## The Debye temperature of crystals of three elements and the search for a target value

For a set of 14 crystals of three elements, the task is to find one with a Debye temperature of 522.33 K, within 10.00 K. Candidates are calculated one by one with MACE-MPA-0 in MACE 0.3.16. Below, the table lists the mean atomic mass of each candidate, which is already known.

| candidate | mean atomic mass (u) |
|---|---|
| Ca2MgTe3 (Cc) | 81.2 |
| Cu2GeO2 (C2/c) | 46.3 |
| Pt2SiGe (Pmn2_1) | 122.7 |
| Zr3Mo2Si3 (P6_3/mcm) | 68.7 |
| Al4AsP3 (P-43m) | 34.5 |
| TiTa3C4 (Pm-3m) | 79.8 |
| YNbO4 (P2_1/c) | 41.0 |
| ZrWN (P3m1) | 96.4 |
| ZnCoTe2 (P-4m2) | 94.9 |
| TaVC (P-3m1) | 81.3 |
| Zr2V3Mn (R-3m) | 65.0 |
| MnCd3S4 (Pmm2) | 65.1 |
| MgZn2P2 (P-3m1) | 43.4 |
| Co3RuSi8 (C2/m) | 41.9 |

For crystals of three elements, earlier results show that a higher mean atomic mass mostly goes with a lower Debye temperature, and the choice of candidates followed this trend.

Starting with YNbO4, the calculated Debye temperature is 547.32 K.

Since the value is too high, the next candidate is Cu2GeO2, with a higher mean atomic mass of 46.3 u. Its result is 280.93 K.

A straight line through the last two results suggests a mean atomic mass near 41.5 u. Of those remaining, Co3RuSi8 (41.9 u) is closest, and it gives 377.40 K.

From the results so far and the rule that guided the search, the wanted crystal should have a mean atomic mass between 41.0 u and 41.9 u. None of the untried candidates lies in this range. The closest result was that of YNbO4, with 547.32 K.